## Adjusting biaxial strain in the (11-20) plane to reach a target minimum direct gap in LiO (P6_3/mmc)

Using PBEsol in the unnamed code, runs on LiO (P6_3/mmc) are made at several values of biaxial strain in the (11-20) plane until the minimum direct gap comes to 2.11 eV, within 0.01 eV. The accessible settings are limited to -1, 0, +1 and +2 %, and the answer is therefore confined to these values.

Starting at 0 %, the calculation yielded 2.21 eV. The value exceeds the target, and one run alone does not indicate the direction. A second run at +1 % gave 2.15 eV. The last two results, joined by a straight line, indicate roughly +1.7 %. At +2 %, the closest setting, the result was 2.10 eV. This result falls within the accepted tolerance around the target of 2.11 eV. No further setting was tested.

The table below records each of these runs in the sequence in which it was performed.

```
strain (%)  minimum direct gap (eV)
0                              2.21
1                              2.15
2                              2.10
```